For CuI (zinc blende), the share of Cu replaced by Ag was sought at which the calculated mean nearest-neighbour distance equals 2.6051 Å within 0.0100 Å. All runs used PBEsol in VASP. Runs are restricted to 0, 25, 50, 75 and 100 %.

The first run, at 100 %, gives 2.7920 Å.

At the outermost setting the value already exceeded the target, which leaves settings on one side only. Of these, 50 % is run next, with a result of 2.6365 Å.

Since the previous step helped but fell short, 0 % is tried next and gives 2.5733 Å.

Next, 25 % is chosen as the available setting nearest to 25 %, where a straight line through the last two results meets the target. It gives 2.6088 Å.

Thus 25 % is the setting sought, with 2.6088 Å, reached in four runs.

The table below collects every run from the preceding text, in the order of execution.

```
share replaced (%)  mean nearest-neighbour distance (Å)
100                                              2.7920
50                                               2.6365
0                                                2.5733
25                                               2.6088
```